# Finding the biaxial strain in the (010) plane at which Zn2As2O7 (C2/m) reaches a target strain normal to the plane

The question addressed is which biaxial strain in the (010) plane gives Zn2As2O7 (C2/m) a strain normal to the plane of -2.1 % to within 0.2 %. The answer comes from a series of PET-OMat-S calculations in UPET 0.3.1. Calculations are limited to a fixed set of settings, namely -2, -1, +1 and +2 %.

The first run, at +1 %, gives -1.1 %.

The value obtained so far is too high. Because a crystal that is stretched in a plane usually gets thinner across it, the search moves to +2 %, which gives -2.1 %. With this, the target of -2.1 % is met within the tolerance, and no further runs are needed.